## Finding the biaxial strain in the (001) plane that gives TiSi (Cmmm) a desired Fermi velocity

We ask at which biaxial strain in the (001) plane the Fermi velocity of TiSi (Cmmm) reaches 4.113 ×10⁵ m/s, within 0.030 ×10⁵ m/s, and answer this with PBE calculations in Elk 10.4.9. Runs are available at -1.5, 0, +1.5 and +3 % and at no other settings.

Beginning at 0 %, we find 4.174 ×10⁵ m/s. The value lies above the target. With only one point we cannot tell the direction, so we tried +3 % next and obtained 3.764 ×10⁵ m/s. Since the target falls between the values obtained at 0 % and +3 %, the next run was placed at +1.5 %, which yields 4.012 ×10⁵ m/s. Between 0 % and +1.5 %, two neighbouring settings, the result passes through 4.113 ×10⁵ m/s, yet neither run is within the tolerance. We therefore report 0 % as the closest, at 4.174 ×10⁵ m/s, and note that linear interpolation gives about +0.6 %.